We had 10 films that contain aluminium and wanted one with an ionisation energy of 6.4 eV, give or take 0.1 eV. Each candidate took its own HSE06@PBE calculation in GPAW, one after the other. Before any of this, the crystal structures had been relaxed with PBEsol.

From earlier calculations we already had the band gap of each candidate, listed below.

```
candidate       crystal structure    film  band gap (eV)
Y2AlGaN4(010)                  Cm   7.0 Å          2.574
TaAlO4(010)                  Pbcn   5.6 Å          6.337
AlHO2(010)                   Pnma   4.3 Å          5.753
AlP(11-20)               wurtzite   7.7 Å          2.625
AlIn3N4(11-20)               P3m1   3.4 Å          2.300
AlInO3(10-10)            P6_3/mmc   8.5 Å          3.031
InAlN2(100)                Pna2_1  14.3 Å          2.143
Al3InAs4(010)                  Cm   6.1 Å          0.916
LiAlS2(11-20)                P3m1  11.3 Å          3.505
Al2BAs3(11-20)               P3m1   9.5 Å          1.136
```

Earlier results for films that contain aluminium showed that those with a larger band gap mostly had a higher ionisation energy. We used that to guide the choice.

Our first calculation was for InAlN2(100) and gave an ionisation energy of 6.2 eV. Since the result was below the target, we moved to a larger band gap and took AlIn3N4(11-20) (2.300 eV), which gave 6.3 eV. That matched the target of 6.4 eV, and the search ended after two runs.